To find an effective electron mass of 0.214 mₑ within 0.010 mₑ among 11 crystals that contain aluminium, candidates are calculated one at a time with GLLB-SC in GPAW 26.7.0. Prior to these calculations, the structures were relaxed with PBE. From earlier calculations, the candidates have the following minimum direct gaps.

```
candidate     structure  minimum direct gap (eV)
ScAlGaInN4           Cm                    3.275
Al2GaAs3           P3m1                    1.679
AlIn3N4              Pm                    1.033
AlCo4CuSe8        F-43m                    0.844
AlBiO3              R32                    2.682
Ga3AlN4              Pc                    3.674
YScAl2O6          P-3m1                    7.291
AlN         zinc blende                    6.220
AlIn4P5            Imm2                    1.793
Al2O3              C2/m                    8.020
AlN            wurtzite                    6.248
```

The choice uses the trend found earlier for crystals that contain aluminium: a larger minimum direct gap mostly comes with a larger effective electron mass.

1. AlIn4P5 comes first and gives 0.109 mₑ.
2. The value falls short of the target, so ScAlGaInN4, with a larger minimum direct gap of 3.275 eV, comes next and gives 0.218 mₑ.

It is thus the crystal sought, identified after two runs.